# Finding the biaxial strain in the (001) plane at which Sc5GaN6 (C2/m) reaches a target volume per atom

For Sc5GaN6 (C2/m), we look for the biaxial strain in the (001) plane that gives a volume per atom of 11.60 Å³ within 0.03 Å³. Each run is a calculation with r2SCAN in VASP. The setup permits calculations at 0, +1, +2 and +3 %, and no other values can be chosen.

At 0 %, the calculation yields 11.17 Å³.

It is known that stretching a crystal usually gives it more volume. With the present value too low, the search therefore continues with +1 %, and the result is 11.35 Å³.

From the last two runs, a linear estimate gives about +2.4 %. The next run is made at +2 %, the setting closest to it, with the result 11.53 Å³.

The result approached the target but did not reach it. The next run, at +3 %, gives 11.70 Å³.

The settings +2 % and +3 % are neighbours, and the target of 11.60 Å³ lies between their results, but neither result is within the tolerance. The closer of the two is +2 %, with 11.53 Å³. A straight line between the two results reaches the target at about +2.4 %.

The following table records each of the preceding runs, arranged in the order in which they were made.

| strain (%) | volume per atom (Å³) |
|---|---|
| 0 | 11.17 |
| 1 | 11.35 |
| 2 | 11.53 |
| 3 | 11.70 |